Among 13 crystals of space group F-43m that contain chlorine, we search for one with an effective electron mass of 0.42 mₑ within 0.02 mₑ, calculating each candidate separately with PBEsol in VASP 6.6.1. The table below lists the minimum direct gap of every candidate, taken from earlier calculations.

```
candidate,minimum direct gap (eV)
RbKInAgCl6,0.8
CsRbTlBiCl6,1.7
Li6AsClO5,3.8
RbKLiInCl6,2.9
CsRbPbCl6,1.2
CsRbYTlCl6,3.9
CsRbTlSbCl6,1.2
CsRbPtCl6,1.9
CsRbLiInCl6,2.9
CsRbNaYCl6,5.1
CsRbSnCl6,2.5
CsRbAgBiCl6,2.7
CsRbAgAsCl6,2.2
```

For crystals of space group F-43m that contain chlorine, earlier results show that a larger minimum direct gap mostly goes with a larger effective electron mass, and the choice of candidates followed this trend. The first calculation, for CsRbPtCl6, gives 0.76 mₑ. Too high, so a crystal with a smaller minimum direct gap is tried: RbKInAgCl6, at 0.8 eV, which gives 0.26 mₑ. Because this is too low, we move to a larger minimum direct gap and calculate CsRbPbCl6, whose minimum direct gap is 1.2 eV. This gives 0.42 mₑ. This crystal meets the target within the tolerance, which ended the search after three runs.